Density of In4Cu3 (I4/mmm) as a function of biaxial strain in the (100) plane

At which biaxial strain in the (100) plane does the density of In4Cu3 (I4/mmm) reach 7.788 g/cm³, within 0.020 g/cm³? We answer this with calculations using PET-OMat-S in UPET 0.3.1. The available settings are -1.5, 0, +1.5 and +3 %. Values between them cannot be run.

Starting at 0 %, the calculation gives 7.710 g/cm³. At this point the result is too low. It is known that stretching a crystal usually lowers its density. Applying this, the next setting is -1.5 %, and the run gives 7.778 g/cm³. This lies within the tolerance around the target, and the search is complete after two runs.